Finding the biaxial strain in the (0001) plane that gives WMoSe4 (P-3m1) a chosen density

For WMoSe4 (P-3m1), the task is to find the biaxial strain in the (0001) plane at which the density equals 8.315 g/cm³ to within 0.010 g/cm³. The runs below are PBE+D3(BJ) calculations done in GPAW. Keep in mind that the settings are fixed in advance. Only 0, +0.5, +1 and +1.5 % can be used.

The search begins with a run at 0 %, which gives 8.351 g/cm³. At this point the value is too high. It is known that stretching a crystal usually lowers its density, so the search moves to +1 %. The result there is 8.218 g/cm³.

From the last two runs, a linear estimate gives about +0.27 %. The run at +0.5 %, the nearest setting available, yields 8.284 g/cm³. The target 8.315 g/cm³ lies between the results for 0 % and +0.5 %, which are neighbouring settings, but neither result is within the tolerance. The closest is +0.5 %, with 8.284 g/cm³. A straight line between the two results reaches the target at about +0.27 %.